The question is which biaxial strain in the (0001) plane brings the mean nearest-neighbour distance of Mo4SeS7 (P3m1) to 2.4163 Å, within 0.0005 Å. Calculations with MACE-MPA-0+D3(BJ) in MACE answer it. The available settings are -1.5, -1, -0.5 and 0 %. No others can be run.

The search starts at −1.5 %. The result is 2.4101 Å.

The value so far is too low. It is known that stretching a crystal usually moves its atoms apart. This points to −1 %. The run there gave 2.4130 Å.

A straight line through the last two runs reaches the target near −0.43 %. The nearest available setting is −0.5 %. It gives 2.4160 Å.

This is close enough to 2.4163 Å. The search is complete.

All runs appear below in the order in which they were made.

| strain (%) | mean nearest-neighbour distance (Å) |
|---|---|
| −1.5 | 2.4101 |
| −1 | 2.4130 |
| −0.5 | 2.4160 |